The aim is a density of states near the Fermi level of 0.840 states/eV per atom (tolerance 0.009 states/eV per atom) for CoPdSeO (R3m), to be reached by varying the strain along [0001] under uniaxial stress. Calculations use PBEsol in SIESTA. Runs can be carried out only at -1.5, -0.75, 0, +0.75 and +1.5 %, with no intermediate settings.

At 0 %, the initial calculation yields 0.856 states/eV per atom. This is too high, and one run does not show which direction lowers it. A second run at -1.5 % gives 0.768 states/eV per atom. As the target falls between the values at -1.5 % and 0 %, we try -0.75 %, which gives 0.811 states/eV per atom. The target of 0.840 states/eV per atom is bracketed by the neighbouring settings -0.75 % and 0 %, and no setting lies in between. Of the two, 0 % comes closer with 0.856 states/eV per atom, still outside the tolerance. Linear interpolation suggests about -0.27 %.